Which of 15 crystals that contain oxygen reaches a mean nearest-neighbour distance of 1.6591 Å, within 0.0200 Å? Candidates are calculated one after another with SevenNet-0 in SevenNet.

Each candidate's mean atomic mass is known in advance:

```
candidate   structure  mean atomic mass (u)
NbSb2O7F         Cmmm                  42.5
LiVAsO5          Pnma                  26.6
SrCuSO           Pmmm                  49.8
SrHfO3       P6_3/mmc                  62.8
RbLaTiNbO6      F-43m                  46.1
La2AlBiO6      P4/mmm                  61.0
AlGaIn2O6       P-6m2                  42.2
Li8SeS3O16         P1                  17.4
MgHfO3           P4mm                  50.2
BaSrRuSnO6        I-4                  54.1
YScO3            P3m1                  36.4
HfAl2PbO6         R32                  53.6
Ca2ScVO6         I4/m                  27.2
TiWO5            Pmm2                  44.5
Y2Si3N4O3     P-42_1m                  30.5
```

Earlier results for crystals that contain oxygen show that those with a higher mean atomic mass mostly have a larger mean nearest-neighbour distance. This guides the choice of the next candidate. Candidate one, NbSb2O7F, yields 1.9969 Å. Li8SeS3O16 follows, chosen for its lower mean atomic mass of 17.4 u. Result: 1.6568 Å. The result lies within the tolerance, so the search stops at this crystal.